Finding a crystal with a chosen band gap among crystals that contain aluminium

Among 10 crystals that contain aluminium, we search for one whose band gap is 1.2 eV within 0.1 eV. The candidates are calculated one by one with PBE, using VASP. The crystal structures had been relaxed with r2SCAN before these calculations. The mean atomic mass is known beforehand for all candidates and is given in the following table.

| candidate | structure | mean atomic mass (u) |
|---|---|---|
| AlGa3As2P2 | Cm | 55.99 |
| AlGaIn2S6 | P1 | 51.87 |
| TiAl6Ru3 | Amm2 | 51.30 |
| GaAlN2 | P-4m2 | 31.18 |
| Al4Cu15 | P4/mmm | 55.85 |
| AlGaIn2As4 | P-4m2 | 78.25 |
| SrAl2SnO6 | I-42m | 35.63 |
| HfNbAlC | P-3m1 | 77.60 |
| AlIn5SbAs5 | Pm | 91.45 |
| AlGa4As5 | Imm2 | 68.05 |

In crystals that contain aluminium, as earlier results show, the band gap mostly decreases as the mean atomic mass becomes higher. This served as our guide in the search.

The first candidate is AlGaIn2As4, and its band gap comes out as 0.3 eV. To bring the value up, we take AlGa3As2P2, which has a lower mean atomic mass (55.99 u). This gives 1.2 eV. This is within the tolerance of the target value, so this crystal is the one we wanted and no further candidates need to be checked.